### Finding a match for a given electron affinity in films that contain copper

Task: find which of 12 films that contain copper has an electron affinity of 3.6 eV, within 0.1 eV. The electron affinity is calculated for one candidate at a time, with HSEsol in VASP 6.6.1. The input structures had already been relaxed using PBE.

Earlier calculations give the band gap of each candidate:

```
candidate         crystal structure                    film  band gap (eV)
Cu6Ag2SO3(0001)                   –  12 Å, S at the surface           2.14
GaCuSe2(110)                  I-42d                  10.0 Å           1.87
AlCuS2(110)                   I-42d                   7.6 Å           2.92
CuBiSCl2(100)                  Cmcm                   8.0 Å           1.97
CuAgBr2(11-20)                  R3m                   8.4 Å           2.40
CuBiSeO(100)                 P4/nmm                   4.0 Å           1.16
Cu2SnS3(010)                     Cc                   5.8 Å           0.87
AlInCu2O4(11-20)              P-3m1                   7.8 Å           1.50
CuAgCl2(11-20)                 P3m1                   5.9 Å           3.09
Cu3AgO2(0001)                     –  12 Å, O at the surface           2.02
LaCuO2(11-20)                     –  8 Å, La at the surface           3.56
LaYCu2O4(11-20)                   –   8 Å, Y at the surface           3.78
```

For films that contain copper, earlier results show a trend: those with a larger band gap mostly have a smaller electron affinity. The search uses this. The first run is on Cu2SnS3(010). It gives 4.8 eV. Too high. Next is a crystal with a larger band gap: CuBiSCl2(100), at 1.97 eV. It gives 4.4 eV. Too high, so we look for a larger band gap. CuAgBr2(11-20) has 2.40 eV. It gives 4.0 eV. A straight line through the last two results puts the target at a band gap of about 2.83 eV. Of those left, AlCuS2(110) comes nearest (2.92 eV). It gives 3.6 eV. That matches the target of 3.6 eV. This is the crystal sought.